Target: a band gap of 3.54 eV for ZnS (wurtzite), within 0.04 eV. The setting varied is pressure, and each run uses PBE+rVV10L+U in VASP. Only the following settings can be calculated: 0, 4, 8 and 16 GPa.

A first run at 0 GPa yields 2.76 eV. Too low at the first, end-of-range setting. That leaves settings on one side only. The next, 8 GPa, gives 3.25 eV. A linear estimate from the last two runs puts the target near 12.7 GPa. The closest setting available, 16 GPa, gives 3.52 eV. That meets the target of 3.54 eV within the tolerance, and the search stops after three runs.